The transverse strain of Li5NCl2 (R-3m) as a function of strain along [1-100] under uniaxial stress

The aim here is to find the strain along [1-100] under uniaxial stress that gives Li5NCl2 (R-3m) a transverse strain of -0.123 %, within 0.030 %. I ran the calculations with PET-MAD-S 1.6 in UPET. The available settings are -1.5, -0.75, +0.75 and +1.5 %. No runs are possible between or beyond these values.

My first run was at -1.5 %. It gave 0.275 %. The current value is too high. A crystal that is stretched in one direction usually shrinks across it, so I chose +0.75 % as the next setting. It gave -0.130 %. Since this lies within the tolerance, no further runs were needed. The search took two runs in total. Between the runs, an interpolation puts the exact value of -0.123 % at about +0.711 %.